The question here: at what strain along [100] under uniaxial stress does the uniaxial stress of ThZrTiO6 (Cm) reach −2.331 GPa, within 0.200 GPa? We answer it with r2SCAN calculations in the unnamed code. In this set of calculations, runs are possible at -1.6, -0.8, +0.8 and +1.6 % and nowhere in between.

We start at +1.6 % and get 2.583 GPa.
The current value is too high. From physics, more stretching needs more tensile stress, so the search moves on to +0.8 %. The result is 1.293 GPa.
Drawing a straight line through the last two results, we expect the target at about −1.45 %. At −1.6 %, the nearest setting we can use, the result is −2.356 GPa.
That is within the tolerance, so the search ends here after three runs.